Searching crystals that contain aluminium for the desired mean nearest-neighbour distance

Which of 11 crystals that contain aluminium has a mean nearest-neighbour distance of 1.982 Å, within 0.030 Å? The candidates were calculated one at a time with PBE in CP2K to answer this. The candidates are listed below together with their mean atomic mass, known in advance.

```
candidate           mean atomic mass (u)
AlGaBN3 (P3m1)                     24.92
AlPt (CsCl type)                  111.03
AlGa2P3 (Imm2)                     43.23
Al2InSb3 (Imm2)                    89.01
AlGa3As2P2 (R3m)                   55.99
Y2Al3N5 (I4/mmm)                   32.88
Al3Rh (Cu3Au type)                 45.96
Sc3Al2N5 (I4/mmm)                  25.89
GaAlP2 (P3m1)                      39.66
LaScAl2O6 (P4/mmm)                 33.38
AlB3Bi2As2 (Cm)                    78.40
```

The choice of candidates was guided by a trend seen earlier for crystals that contain aluminium: where the mean atomic mass is higher, the mean nearest-neighbour distance is mostly larger as well.

The first candidate is AlGa2P3, whose mean nearest-neighbour distance comes out as 2.384 Å.

The value is too high, which points to a crystal with a lower mean atomic mass, and AlGaBN3, whose mean atomic mass is 24.92 u, yields 1.742 Å.

Drawing a straight line through the last two points gives a mean atomic mass of roughly 31.76 u for the target, and the nearest remaining candidate, Y2Al3N5 (32.88 u), yields 1.994 Å.

This crystal meets the target within the tolerance and ends the search.